## The density of GeSn (Imm2) as a function of the biaxial strain in the (010) plane

We seek the biaxial strain in the (010) plane at which GeSn (Imm2) has a density of 5.531 g/cm³. A deviation of 0.020 g/cm³ is accepted. The density is calculated with r2SCAN, using the unnamed plane-wave code. Only the settings -1, 0, +1 and +2 % can be computed. Values between them are not available.

The first run, at +1 %, gives 5.433 g/cm³.

So far the result is too low. It is known that stretching a crystal usually lowers its density. The search therefore moves to −1 %. The value there is 5.580 g/cm³.

A straight line through the last two runs reaches the target at about −0.3 %. The nearest available setting is 0 %. It gives 5.503 g/cm³.

Neither −1 % nor 0 % gives a result within the tolerance, although the target of 5.531 g/cm³ lies between them. No other setting lies in between. The closest result is 5.503 g/cm³, from 0 %. A straight line between the two points meets the target near −0.4 %.